Using SevenNet 0.13.0 with SevenNet-l3i5+D3(BJ), candidates from 12 crystals that contain tin are calculated one by one until the formation energy matches −2.8190 eV/atom within 0.1000 eV/atom.

For every candidate, the mean atomic mass is already available:

| candidate | structure | mean atomic mass (u) |
|---|---|---|
| Sn2Se3S | P3m1 | 84.4 |
| Li2SnF6 | P321 | 27.4 |
| HfSn2Se5S | Cm | 93.6 |
| Zn4SiSnO8 | I-4 | 38.3 |
| Hf2GeSnO8 | Immm | 56.4 |
| Sr2SnPbF8 | P4mm | 54.4 |
| Sn3Se2S4 | C2/m | 71.4 |
| Hf2SnS6 | C2/m | 74.2 |
| Ba3Hf2SnO9 | P-3m1 | 68.8 |
| CdSnO2 | Pmm2 | 65.8 |
| ZrHfSn2O8 | C222 | 52.9 |
| ZnSn2O3 | Cmm2 | 58.5 |

To pick the next candidate, we use a trend seen in earlier results for crystals that contain tin: a higher mean atomic mass mostly comes with a higher formation energy.

The search begins with Hf2GeSnO8, whose formation energy is −2.6284 eV/atom. With the value above the target, ZrHfSn2O8 is chosen for its lower mean atomic mass of 52.9 u. It yields −2.5360 eV/atom. The result for ZrHfSn2O8 moved away from the target, against the rule of thumb, so mean atomic mass is not all that counts. The search goes on. With the value above the target, Zn4SiSnO8 is chosen for its lower mean atomic mass of 38.3 u. It yields −1.7200 eV/atom. Moving to Zn4SiSnO8 took the value away from the target. Since mean atomic mass does not tell the whole story, the search continues. With the value above the target, Li2SnF6 is chosen for its lower mean atomic mass of 27.4 u. It yields −2.8068 eV/atom. Here the search ends, since this is the crystal we wanted.